The question addressed here was at which biaxial strain in the (001) plane the density of Ni7PdSi8 (Cm) would equal 6.26 g/cm³ to within 0.01 g/cm³. It was answered with MACE-MPA-0 calculations in MACE. The grid of settings comprised -3, -2, -1 and 0 % only.

Starting at 0 %, we obtained 6.20 g/cm³. The run so far had given a value that was too low. The next setting, −2 %, was taken on the side indicated because stretching a crystal usually lowers its density. It yielded 6.31 g/cm³. The straight line through the previous two runs crossed the target at about −1.1 %. At −1 %, the setting nearest to this, the value was 6.26 g/cm³. The result met the target of 6.26 g/cm³ within the tolerance, so no further runs were made.